## Selection among crystals of three elements by maximum zone-centre phonon frequency without LO shift

Calculations with r2SCAN in the unnamed code, performed for one candidate at a time, were used to find which of 12 crystals of three elements has a maximum zone-centre phonon frequency without LO shift of 319.4 cm⁻¹, within 20.0 cm⁻¹. Already known for all candidates, the mean atomic mass is shown below.

| candidate | mean atomic mass (u) |
|---|---|
| SiGe5N8 (R-3m) | 35.9 |
| ZrHf2C3 (I4/mmm) | 80.7 |
| TaRhRu2 (P4/mmm) | 121.5 |
| Zn2SeS (Pmn2_1) | 60.4 |
| NbWC (Pmn2_1) | 96.3 |
| Ga2InP3 (I-4m2) | 57.9 |
| Ta2NbN3 (P-6) | 82.8 |
| AlNi4Ge3 (Im-3m) | 60.0 |
| ZrSnO4 (P2_1/c) | 45.7 |
| ZnAl2Se4 (I-4) | 62.2 |
| Si3SnC4 (P-43m) | 31.4 |
| In2TeS (Pmn2_1) | 97.3 |

Guided by earlier results for crystals of three elements, candidates were chosen on the basis that a higher mean atomic mass mostly goes with a lower maximum zone-centre phonon frequency without LO shift among them.

Starting with ZrHf2C3, we obtain a maximum zone-centre phonon frequency without LO shift of 623.1 cm⁻¹.

Being too high, the value calls for a higher mean atomic mass. For TaRhRu2, with 121.5 u, the result is 215.9 cm⁻¹.

With the value below the target, we turned to NbWC, whose mean atomic mass is lower at 96.3 u, giving 687.3 cm⁻¹.

Next, In2TeS was chosen for its higher mean atomic mass of 97.3 u, since the previous value was too high. It yields 306.3 cm⁻¹.

Since its value matches the target of 319.4 cm⁻¹ within the tolerance, this crystal is the one that was looked for.